Which strain along [0001] under uniaxial stress gives the minimum direct gap we want for Na3Li2F5 (R-3m)

This search looks for the strain along [0001] under uniaxial stress at which the minimum direct gap of Na3Li2F5 (R-3m) hits 6.887 eV to within 0.010 eV, using PBE as implemented in SIESTA. The atomic positions and cell shapes used here were obtained earlier with PBEsol. Calculations can be done at 0, +1.5, +3 and +4.5 %, and at no other setting.

Our first setting is 0 %. It gives 6.941 eV. The first run sat at one end of the available range and came out too high, so only settings on one side remain. The next run uses +1.5 % and gives 6.882 eV. That is within the tolerance, so the search ends here. If we interpolate between the runs, the setting for exactly 6.887 eV comes out near +1.37 %.